We want to know at what pressure the volume per atom of BaTiO3 (cubic perovskite) comes to 12.75 Å³, give or take 0.02 Å³. To find out, we run PBE in GPAW. You can pick from 0, 1.5, 3 and 4.5 GPa, and no other settings are possible for the runs.

Our starting point is 0 GPa, with a result of 13.08 Å³.

It helps to remember that pressure lowers the volume per atom. Our value is too high, so 1.5 GPa is the next setting on the right side, and it gives 12.97 Å³.

A linear estimate from the last two runs points to about 4.5 GPa. We take 4.5 GPa, the closest available setting, and get 12.75 Å³.

That falls within the tolerance, so the search is finished.